To find which of 12 crystals that contain iron has a degree of spin polarisation near the Fermi level of 74 % within 2 %, I calculated the degree of spin polarisation near the Fermi level for one candidate at a time with TPSS in VASP. Before these calculations, the structures had been relaxed with a different method, PBEsol.

For each candidate the mean atomic mass is already available:

| candidate | structure | mean atomic mass (u) |
|---|---|---|
| Fe3Pt2 | I4/mmm | 111.5 |
| MnFeNi6 | P4/mmm | 57.9 |
| FeCoNi6 | Pmm2 | 58.4 |
| FeCoNiPd | Pmmm | 70.0 |
| LaFeO3 | cubic perovskite | 48.6 |
| VFeO4 | Cmmm | 28.5 |
| FeCo | R-3m | 57.4 |
| Fe2Ni2PdPt3 | Pmmm | 115.1 |
| FeCo | WC type | 57.4 |
| Fe2Co2Ni | R3m | 57.6 |
| MnFeNi3Ir3 | P-4m2 | 107.9 |
| Fe2CoNi | P4/mmm | 57.3 |

A rule of thumb from earlier work on crystals that contain iron: where the mean atomic mass is higher, the degree of spin polarisation near the Fermi level is mostly lower. This guides the choice here.

I started with FeCoNi6, which gives 71 %. We are below the target, so I chose Fe2CoNi, which has a lower mean atomic mass (57.3 u). The calculation gives 75 %. So this crystal is the one, found after two runs.